The aim was to find, among 12 crystals of space group Pm, a crystal whose Young's modulus is 60.82 GPa to within 1.00 GPa. Each candidate was calculated separately using PBE+D3(BJ) in VASP.

Listed here is the formation energy of each candidate, as obtained in earlier calculations.

| candidate | formation energy (eV/atom) |
|---|---|
| Zr3HfSe6S2 | -1.422 |
| ZnSn5O6 | -1.300 |
| NbInP2Br2 | -0.387 |
| GaIn3S4 | -0.605 |
| In4Se3S | -0.502 |
| Sb4TeSe3S2 | -0.271 |
| ZrHfSeS3 | -1.591 |
| GaInSe2 | -0.493 |
| Sb2AsPO8 | -1.614 |
| GaIn3Se4 | -0.485 |
| GaIn3TeSe3 | -0.416 |
| ZrHfP2Cl2 | -1.146 |

The choice of the next candidate is guided by earlier results for crystals of space group Pm, in which a higher formation energy mostly coincided with a lower Young's modulus. The calculation for GaInSe2, the first candidate, gives 42.75 GPa. Since the result is below the target, I chose a crystal with a lower formation energy, namely ZnSn5O6 (-1.300 eV/atom), which gave 54.86 GPa. The value is too low. Moving to a lower formation energy, the next candidate was Sb2AsPO8, with -1.614 eV/atom, and it gave 60.91 GPa. This crystal is therefore the one that was sought.